Band gap on the k-point mesh across crystals of three elements: locating a target value

Which of 11 crystals of three elements reaches a band gap on the k-point mesh of 1.24 eV, to within 0.10 eV? Candidates are calculated in turn with PBE+U in VASP 6.6.1. A gap below 0.1 eV counts as zero.

The following table collects the formation energy of each candidate from earlier calculations.

| candidate | structure | formation energy (eV/atom) |
|---|---|---|
| CoPb2F6 | Cmce | −2.543 |
| Gd2InPt2 | Pbam | −0.993 |
| Tl2CoF5 | Cmcm | −2.172 |
| EuTiB3 | P2_1/m | −0.434 |
| TaFeO4 | I4_1md | −2.664 |
| SrV2F8 | C2/m | −3.404 |
| GdAg12Rh | Fm-3c | 0.043 |
| Ta2Mn3O8 | C2/c | −2.765 |
| EuCr4Tl8 | I4/mmm | 0.343 |
| Eu2NiSi12 | P4/nbm | −0.016 |
| VCrO4 | Cmcm | −2.352 |

For crystals of three elements, earlier results link a higher formation energy with a smaller band gap on the k-point mesh in most cases, which indicates where to look next. For Ta2Mn3O8, the first candidate, the result is 3.39 eV. Since the result exceeds the target, the next choice is EuTiB3, whose formation energy of −0.434 eV/atom is higher. It yields 0.00 eV. Joining the last two points by a straight line gives about −1.287 eV/atom as the formation energy for the target. Among those left, Gd2InPt2 at −0.993 eV/atom is nearest, with a result of 0.00 eV. The next candidate, Tl2CoF5, has a lower formation energy of −2.172 eV/atom, chosen because the last result was too low. Its result is 1.69 eV. After four runs, the search stops short of its aim. The accumulated results and the guiding rule place the formation energy of the wanted crystal between −2.172 eV/atom and −0.993 eV/atom. None of the remaining candidates lies in that interval, and the nearest value obtained was 1.69 eV, for Tl2CoF5.